Searching crystals that contain tin for a target maximum zone-centre phonon frequency without LO shift

Target: a maximum zone-centre phonon frequency without LO shift of 223 cm⁻¹, within 20 cm⁻¹, from a pool of 11 crystals that contain tin. Each run covers one candidate, using PET-OMat-S in UPET.

From earlier calculations, the mean nearest-neighbour distance of every candidate is already known:

| candidate | structure | mean nearest-neighbour distance (Å) |
|---|---|---|
| Mg4SiSn3N8 | P3m1 | 1.9580 |
| GaNi4Sn2Sb | I4/mmm | 2.5192 |
| Si6SnPb | R3m | 2.4636 |
| LiMnSnO4 | Pmc2_1 | 1.9744 |
| ZnSnTe2 | R-3m | 2.9867 |
| Nb3Co3Si2GeSn | Pm | 2.3960 |
| NiCu4AgSn2 | R3m | 2.6089 |
| Cu3Ag3SnBi | Pmm2 | 2.7440 |
| Na2LiSn | P6_3/mmc | 3.1147 |
| V2GeSn | Pmmm | 2.6650 |
| FeCo2Sn | Heusler | 2.5929 |

Guiding the search is a trend seen earlier in crystals that contain tin, whose members with a larger mean nearest-neighbour distance mostly show a lower maximum zone-centre phonon frequency without LO shift. First up is NiCu4AgSn2: 193 cm⁻¹. Since the result falls short, the next pick has a smaller mean nearest-neighbour distance: GaNi4Sn2Sb at 2.5192 Å, yielding 228 cm⁻¹. With this result, the crystal that was looked for is found after two runs.